### A wanted minimum direct gap for Mg2SeS (P3m1): finding the right strain along [0001] under uniaxial stress

At which strain along [0001] under uniaxial stress does the minimum direct gap of Mg2SeS (P3m1) come to 2.76 eV, within 0.01 eV? This is found out here by a series of calculations with PBE, carried out in FLEUR. For the relaxation of the crystal structures, which was done before these calculations, PBEsol had been used. For this question, the settings at which runs can be carried out are -1, 0, +1 and +2 %, and no others.

To begin with, a calculation is made at 0 %. It gives 2.89 eV.
This value is too high. From a single run it cannot be told in which direction to go, so a second run is made at -1 %. It gives 2.94 eV.
The next setting is found with a straight line through the last two runs, which meets the target at about +2.6 %. At +2 %, the nearest setting available, a value of 2.76 eV is obtained.
The required accuracy has been reached, and the search is finished with three runs.